We ask at which biaxial strain in the (010) plane the volume per atom of Ta2WMoSe8 (Pmm2) reaches 20.7 Å³, within 0.1 Å³, and answer this with calculations using LDA in SIESTA 5.4.2. Runs are available at 0, +1.2, +2.4 and +3.6 % and at no other settings.

At 0 %, the first calculation yields 20.3 Å³.

The search now has a value that is too low. Because stretching a crystal usually gives it more volume, it turns to +1.2 %, and this run produces 20.7 Å³. The value now falls within the tolerance, which ends the search after two runs.